Searching among crystals of space group R3m for a given cohesive energy

Which of 9 crystals of space group R3m has a cohesive energy of 5.076 eV/atom, to within 0.080 eV/atom? We calculate the cohesive energy with PBEsol in VASP 6.6.1, one candidate at a time. The crystal structures used here had been relaxed beforehand with HSE06+D3.

Each candidate's mean atomic mass is already available. The table below collects these values.

```
candidate  mean atomic mass (u)
TeCO                      51.87
InBiSe3                  112.14
InBiS3                    84.00
CSO                       20.02
AuCN                      74.33
InBiTe3                  141.32
CuCN                      29.85
SeCO                      35.66
AgCN                      44.63
```

A useful guide comes from earlier results for crystals of space group R3m. Those with a higher mean atomic mass mostly have a lower cohesive energy, so we pick candidates with this in mind.

The search opens with InBiS3. Its cohesive energy is 3.615 eV/atom. We fall short of the target, so the next candidate is CSO, with a lower mean atomic mass of 20.02 u. Its result is 5.476 eV/atom. A straight line through the last two results puts the target at a mean atomic mass of about 33.77 u. Among the crystals left, SeCO comes nearest, with 35.66 u, and it gives 5.158 eV/atom. A linear estimate from the last two results points to a mean atomic mass of about 39.69 u. Of those left, AgCN is nearest at 44.63 u. It gives 5.023 eV/atom. This value is within the tolerance, so this crystal is the one we wanted.